To find which of 9 crystals of space group P3m1 reached a density of 9.860 g/cm³, within 0.300 g/cm³, candidates were calculated singly with PBEsol in VASP. The mean atomic mass was already known for every candidate, as the table below lists.

<table>
<tr><th>candidate</th><th>mean atomic mass (u)</th></tr>
<tr><td>ZrNbCN</td><td>53</td></tr>
<tr><td>CoRh3Ru2</td><td>95</td></tr>
<tr><td>AuPdSiSb</td><td>113</td></tr>
<tr><td>Hf2TiPb3O9</td><td>78</td></tr>
<tr><td>TaSi2Ge3</td><td>76</td></tr>
<tr><td>ZrHfCr4N6</td><td>47</td></tr>
<tr><td>Ta4WCN4</td><td>98</td></tr>
<tr><td>InAgS2</td><td>72</td></tr>
<tr><td>Ga2B2PN3</td><td>29</td></tr>
</table>

Previous calculations on crystals of space group P3m1 had shown a tendency for the density to be higher when the mean atomic mass was higher. That tendency guided which candidate came next.

1. The calculation for TaSi2Ge3, the first candidate, gave 5.636 g/cm³.
2. With the result too low, the next pick was Ta4WCN4, whose mean atomic mass was higher at 98 u. It gave 15.210 g/cm³.
3. A linear estimate from the last two results pointed to a mean atomic mass of roughly 86 u. The closest candidate left was Hf2TiPb3O9 (78 u), which gave 9.643 g/cm³.

This crystal met the target, and the search ended there.